Out of 10 crystals of space group R3m, which has a minimum direct gap of 0.465 eV, within 0.100 eV? I computed candidates one after another with PBEsol in Quantum ESPRESSO 7.5. Relaxation was done separately, with PBE.

The mean atomic mass is already known for each candidate:

```
candidate	mean atomic mass (u)
KNbO3	36
Cd5SeS4	77
Mg3ZnTe3Se	75
GeTe	100
Zn5Cd2SeS6	59
ScAgS2	54
LiNbO3	30
NaNbO3	33
InBN2	38
Mg5Se2S3	38
```

The choice uses a trend from earlier results for crystals of space group R3m: where the mean atomic mass is higher, the minimum direct gap is mostly smaller.

1. First candidate Mg5Se2S3, result 2.533 eV.
2. Too high. A higher mean atomic mass should help, so Cd5SeS4 (77 u) comes next and yields 0.526 eV.

It matches 0.465 eV, which ends the search after two runs.